### Biaxial strain in the (001) plane as a handle on the volume per atom of YFeCu (Imma)

Here's a search for the biaxial strain in the (001) plane at which YFeCu (Imma) has a volume per atom of 16.340 Å³ (tolerance 0.020 Å³). All runs are CHGNet 0.3.0, done in the chgnet package. The calculations can only be done at -2, -1, 0, +1 and +2 %. Any answer has to come from that set.

The first setting tried is +1 %, which gives 16.554 Å³. As the value is too high and stretching a crystal usually gives it more volume, the search shifts to 0 %. That run gave 16.443 Å³. The linear estimate from the last two runs is about -0.9 %. I used the nearest available setting, -1 %, and got 16.341 Å³. That's within the tolerance, so the search is done.